# Which of the crystals of space group C2/m that contain platinum meets the shear modulus target

Target: a shear modulus of 66 GPa, within 1 GPa, among 12 crystals of space group C2/m that contain platinum. Calculations run one candidate at a time, with EAM in LAMMPS.

Each candidate and its mean nearest-neighbour distance, computed earlier:

```
candidate   mean nearest-neighbour distance (Å)
Cu2AgPt                                  2.6359
Al2Cu2Pt                                 2.6305
Fe4Co2NiPt                               2.5022
CuAu2Pt3                                 2.6988
Ni12Pd2Pt                                2.4974
Fe3Ni8Pt                                 2.4904
NiCu2Pt                                  2.5077
Ni2PdPt                                  2.5963
FeCo3Ni3Pt                               2.5127
CoNi6Pt7                                 2.5900
Fe9CoPt2                                 2.4463
CoNi2Pt                                  2.5045
```

For crystals of space group C2/m that contain platinum, earlier calculations found a lower shear modulus mostly where the mean nearest-neighbour distance is larger. The next candidate is picked on that basis.

First candidate: Fe4Co2NiPt, with a shear modulus of 41 GPa. To raise the result, the next crystal has a smaller mean nearest-neighbour distance: Fe9CoPt2, at 2.4463 Å. Its calculation gives 88 GPa. A linear estimate from the last two results points to a mean nearest-neighbour distance near 2.4725 Å. The closest remaining candidate is Fe3Ni8Pt, at 2.4904 Å, which gives 67 GPa. That matches the target of 66 GPa within the tolerance. Search done after three runs.